For Al2S3 (R-3c), the task is to find the biaxial strain in the (0001) plane at which the in-plane stress comes to 5.702 GPa, give or take 0.700 GPa. The runs were done with PET-MAD-S 1.6 in UPET 0.3.1. One thing to be aware of is that the setting cannot be varied freely. Runs are possible at -3, -1.5, +1.5 and +3 % and at no other values.

I started at -3 %, which gives -7.436 GPa.

The current result is too low, and more stretching needs more tensile stress. Putting those two together, the next setting to try was -1.5 %. It gave -3.567 GPa.

If the value changed linearly, the target would be reached near +2.1 %. So the next run is at +1.5 %, the nearest setting available, giving 3.198 GPa.

From the last two runs, a linear estimate gives about +2.6 %. Taking the nearest available setting, +3 %, the result is 6.077 GPa.

This result is within the tolerance, which ends the search.

For reference, here is every run in the order it was done.

| strain (%) | in-plane stress (GPa) |
|---|---|
| -3 | -7.436 |
| -1.5 | -3.567 |
| 1.5 | 3.198 |
| 3 | 6.077 |